Here is the search for a formation energy of -0.920 eV/atom, within 0.040 eV/atom, among 14 crystals that contain zirconium. The formation energy was calculated for one candidate at a time, with PET-OMat-S in UPET 0.3.1.

The table below gives the mean nearest-neighbour distance for each candidate, taken from earlier calculations.

| candidate | structure | mean nearest-neighbour distance (Å) |
|---|---|---|
| ZrCuSn2 | P4/nmm | 2.821 |
| ZrMnInAu | P4mm | 2.902 |
| ZrTiNiSi3 | Amm2 | 2.551 |
| ZrWSn2S8 | C2/m | 2.494 |
| MgZr2In2CdNi4 | Amm2 | 2.625 |
| ZrFe3Mo3Si6 | Cmm2 | 2.510 |
| Zr3CrMo4N8 | P3m1 | 2.195 |
| Zr3Hf2NbN6 | P3m1 | 2.265 |
| ZrRu | CsCl type | 2.833 |
| ZrTiSiN | R3m | 2.295 |
| Zr3Cd2Ag3 | Pmm2 | 3.000 |
| ZrNi | CsCl type | 2.776 |
| ZrRu2Si2 | I4/mmm | 2.507 |
| Zr2CoCuSn2 | P3m1 | 2.663 |

Earlier results for crystals that contain zirconium show that those with a larger mean nearest-neighbour distance mostly have a higher formation energy, and I used that to guide the choice. Zr3Cd2Ag3 was calculated first and gave a formation energy of 0.044 eV/atom. Too high, so I moved to a crystal with a smaller mean nearest-neighbour distance, namely ZrWSn2S8 (2.494 Å), which gave -0.661 eV/atom. A straight line through the last two results puts the target at a mean nearest-neighbour distance of about 2.308 Å. Of those left, ZrTiSiN comes nearest with 2.295 Å, and it gave -1.087 eV/atom. No luck, I'm sorry to say. The search is done, and whilst the results and the guiding rule suggest a mean nearest-neighbour distance somewhere from 2.295 Å to 2.494 Å, there isn't an untried candidate within those bounds. Of everything tested, ZrTiSiN came nearest, at -1.087 eV/atom.